Among 10 crystals of space group P-4m2, I wanted one with an elastic constant C12 of 31 GPa, to within 4 GPa. The elastic constant C12 was calculated with LDA in CP2K 2026.2 for one candidate at a time.

I collected the mean nearest-neighbour distance of the candidates from earlier calculations in this table:

| candidate | mean nearest-neighbour distance (Å) |
|---|---|
| InBP2 | 2.198 |
| ScInN2 | 2.094 |
| Cd2TeS | 2.604 |
| InBN2 | 1.768 |
| Ge3Sn | 2.489 |
| Ga2SbAs | 2.504 |
| ZrTiCo2Sb2 | 2.540 |
| AlIn3P4 | 2.465 |
| ZrTiCo2P2 | 2.360 |
| GaInBi2 | 2.764 |

In earlier results for crystals of space group P-4m2, the elastic constant C12 is mostly lower when the mean nearest-neighbour distance is larger. This trend guides the choice. I started with ScInN2, which gives 84 GPa. That is too high, so next is a crystal with a larger mean nearest-neighbour distance: AlIn3P4, with 2.465 Å. It gives 35 GPa. This crystal is the match, and the search is finished after two runs.